## Finding the strain along [1-100] under uniaxial stress that gives Al2TeC (R3m) a chosen volume per atom

The task is to find the strain along [1-100] under uniaxial stress at which Al2TeC (R3m) has a volume per atom of 19.27 Å³, to within 0.02 Å³. The calculations use PBE in CP2K 2026.2. Only the following settings are available for runs: -3, -2, -1 and 0 %.

The run at 0 % comes first and gives 19.64 Å³. Our current result is too high. We know that stretching a crystal usually gives it more volume, and this tells us to move to -2 %. There the value is 19.40 Å³.

From a straight line through the last two points we estimate -3.1 %. The closest setting available is -3 %, giving 19.28 Å³. This result is close enough to the target of 19.27 Å³, and we stop here after three runs.